This entry tracks the search for the biaxial strain in the (001) plane that brings the minimum direct gap of KZnF3 (cubic perovskite) to 5.54 eV, within 0.01 eV, using PBEsol calculations in Quantum ESPRESSO. We only have calculations at -0.5, 0, +0.5 and +1 %, so those are the settings to choose from.

Starting at +0.5 %, we get 5.48 eV.

That is too low, and one run doesn't show which way to go, so a second run follows at 0 %. It gives 5.54 eV. That result is within the tolerance, which ends the search.